## Finding the share of In replaced by Al at which In4SbAsP2 (Pmm2) reaches a target Young's modulus

This section asks which share of In replaced by Al gives In4SbAsP2 (Pmm2) a Young's modulus of 90.2 GPa, within 1.0 GPa, and answers it with PBEsol calculations in the unnamed code. Calculations can be done at 25, 50, 75 and 100 % and at no other setting.

The first value, obtained at 100 %, is 99.4 GPa.

A value that is too high at the outermost setting leaves a single direction open. The search therefore continues with 50 % and obtains 82.7 GPa.

A linear estimate from the last two runs puts the target at about 72 %. The nearest available setting, 75 %, gives 90.9 GPa.

With this value the target of 90.2 GPa is met, and no further run is needed.